Among 9 films with (100) faces, we search for an ionisation energy of 7.5 eV, with a tolerance of 0.1 eV. The ionisation energy is calculated for one candidate after another, with PBE in VASP 6.6.1. Earlier calculations give the band gap for each candidate. They are listed in the table below.

\begin{tabular}{lrrr}
\hline
candidate & crystal structure & film & band gap (eV) \\
\hline
Ga5Sb4As(100) & Imm2 & 6.5 Å & 0.2 \\
MgBe2Pb2S5(100) & C2/m & 12.9 Å & 0.9 \\
Nb2S5(100) & C2 & 19.5 Å & 0.7 \\
PbSbClO2(100) & Cmcm & 5.7 Å & 2.0 \\
Sc2GeTe2Se2(100) & Imm2 & 8.4 Å & 0.6 \\
TiO2(100) & C2/m & 11.8 Å & 2.8 \\
YSc4N5(100) & C2/m & 14.1 Å & 0.3 \\
ZnCd2Te3(100) & I-4m2 & 9.1 Å & 1.4 \\
Si3Ge(100) & P2/m & 19.2 Å, H-capped & 0.7 \\
\hline
\end{tabular}

The choice was guided by earlier results for films with (100) faces. In that group, those with a larger band gap mostly have a higher ionisation energy.

The search begins with PbSbClO2(100). Its ionisation energy is 6.2 eV. That value is too low. We move to a larger band gap and take TiO2(100), whose band gap is 2.8 eV. The result is 7.5 eV. The value is close enough to 7.5 eV. This crystal is the answer.